Among 9 crystals of space group Cmcm, I looked for one with a Debye temperature of 416 K, within 10 K, calculating the Debye temperature with PBEsol in the unnamed plane-wave code for one candidate at a time.

For each candidate, the volume per atom has been calculated previously and is given in the following table.

```json
[
  {"candidate": "Al2SiO5", "volume per atom (Å³)": 9.286},
  {"candidate": "ThRbCuS3", "volume per atom (Å³)": 25.459},
  {"candidate": "V3Mo", "volume per atom (Å³)": 13.487},
  {"candidate": "ThAl4Co", "volume per atom (Å³)": 17.603},
  {"candidate": "ZrPb2", "volume per atom (Å³)": 24.635},
  {"candidate": "MgZr2O5", "volume per atom (Å³)": 13.372},
  {"candidate": "CaRuO3", "volume per atom (Å³)": 10.898},
  {"candidate": "SrBiBrO2", "volume per atom (Å³)": 20.638},
  {"candidate": "BaMgSO", "volume per atom (Å³)": 19.840}
]
```

For crystals of space group Cmcm, earlier results indicate that the Debye temperature is mostly lower where the volume per atom is larger. The choice of candidates followed this.

1. For SrBiBrO2, the first candidate, the result was 220 K.
2. Since this falls short of the target, I turned to a crystal with a smaller volume per atom, namely ThAl4Co (17.603 Å³), and obtained 414 K.

This is the crystal I was looking for, so the search ends here.